Our task is to find the share of Cu replaced by Zn that brings the lattice parameter a of CuBS2 (I-42d) to 5.021 Å, within 0.001 Å. Each trial is a calculation with PET-OMat-S, run in UPET. Only a fixed set of settings can be run: 0, 6.25, 10 and 25 %.

At 25 %, the starting point, the value comes out as 5.045 Å. The first setting tried was the outermost one available. The value it produced was too high. Only one direction is left open. The next run uses 6.25 % and returns 5.018 Å. From the last two points, a straight line predicts the target at roughly 8.3 %. At 10 %, the nearest available setting, we get 5.021 Å. This meets the target of 5.021 Å within the tolerance. The search took three runs.